So for BP (zinc blende), we're looking for the biaxial strain in the (111) plane where the band gap comes out at 1.07 eV, within 0.04 eV. The runs are PBE+D3(BJ), done in SIESTA. Runs are possible at -4.5, -3, -1.5 and 0 %. That's the full list.

We start at 0 %. That gives 1.30 eV. Too high at the extreme setting. So we can drop that end and look only the other way. −1.5 % is next. The result is 1.18 eV. Draw a straight line through the last two runs. It hits the target at about −2.9 %. The nearest setting we can use is −3 %. There we get 1.00 eV. Between −3 % and −1.5 % there is nothing else to try. The target 1.07 eV lies between them, yet both results miss the tolerance. We report −3 %, with 1.00 eV, as the closest. A straight line between the two suggests −2.4 %.

This table collects the runs we just went through, in order.

| strain (%) | band gap (eV) |
|---|---|
| 0 | 1.30 |
| −1.5 | 1.18 |
| −3 | 1.00 |